### Crystals of three elements with a target minimum direct gap: a computational search

We search 11 crystals of three elements for a minimum direct gap of 1.5 eV, allowing a tolerance of 0.1 eV. Each candidate is treated individually with GPAW at the HSE06@PBE level. All calculations were performed on structures previously relaxed at the r2SCAN level.

The table below lists the previously known mean atomic mass of each candidate.

| candidate | structure | mean atomic mass (u) |
|---|---|---|
| Cd2As3I | C2/c | 96.08 |
| KSe3Br | R3m | 71.18 |
| Al5In3As8 | P3m1 | 67.42 |
| Cs2SnCl6 | Fm-3m | 66.36 |
| Ge2SnN4 | P2_1/m | 45.71 |
| Ga2InP3 | P6_3mc | 57.86 |
| Al5AsP4 | Cm | 33.37 |
| NaNO2 | Imm2 | 17.25 |
| MgPbS2 | P3m1 | 73.91 |
| AlBiO3 | R3m | 56.79 |
| ZnCd5Te6 | P31m | 116.09 |

Within crystals of three elements, a higher mean atomic mass has mostly been found together with a smaller minimum direct gap in previous results, and this observation informs which candidate is examined next. The initial candidate, Cs2SnCl6, returns a minimum direct gap of 4.0 eV. The value lies above the target. The next candidate, ZnCd5Te6, has a higher mean atomic mass of 116.09 u and gives 1.5 eV. Its result meets the target of 1.5 eV, so this is the crystal that was looked for.